Finding the pressure that gives VCo2MoSi2 (P-4m2) the wanted volume per atom

Goal: the pressure that brings the volume per atom of VCo2MoSi2 (P-4m2) to 13.55 Å³, within 0.02 Å³. Each run is a calculation with PBE in Quantum ESPRESSO. The calculations can be set up at 0, 1.5, 3, 4.5 and 6 GPa, and at no other settings.

The first run, at 0 GPa, gives 13.74 Å³. So far the result is too high. It is known that pressure lowers the volume per atom. That points to 3 GPa as the next setting, and it gives 13.54 Å³. That is close enough to the target of 13.55 Å³, and the search stops after two runs.